**Finding the share of Ca replaced by Hf that gives Ca2CdGe (Fmmm) a chosen lattice parameter b**

Let's find the share of Ca replaced by Hf at which the lattice parameter b of Ca2CdGe (Fmmm) hits 9.886 Å, within 0.020 Å. We use UPET 0.3.1 with PET-OMAD-S for each run. The settings we can run are 0, 6.25, 12.5 and 25 %, and those are the only ones available to us.

The first run is at 25 %, and it gives 9.515 Å. Starting at the edge of the available settings gave a value below what we want. Nothing lies past that edge, so the search can only continue inward, with 12.5 %. That run gives 9.608 Å. We keep going in the same direction, to 6.25 %, since the last step didn't reach the target. The result is 9.738 Å. That step went the right way but not far enough, so we go on to 0 %. It gives 9.882 Å. That is within the tolerance of the target, so the search ends here.